## Matching the density of AuBr (I4_1/amd) to a target through the biaxial strain in the (001) plane

Question: which biaxial strain in the (001) plane gives AuBr (I4_1/amd) a density of 7.6 g/cm³, to within 0.1 g/cm³? Runs with CP2K at the optB88-vdW level settle it. The possible settings are -1.5, 0, +1.5 and +3 %, and no others.

Starting at +1.5 %, we obtain 7.8 g/cm³. +3 % is run next, because the value is too high and stretching a crystal usually lowers its density. It gives 7.6 g/cm³. The target, 7.6 g/cm³, is met within tolerance, and the search ends.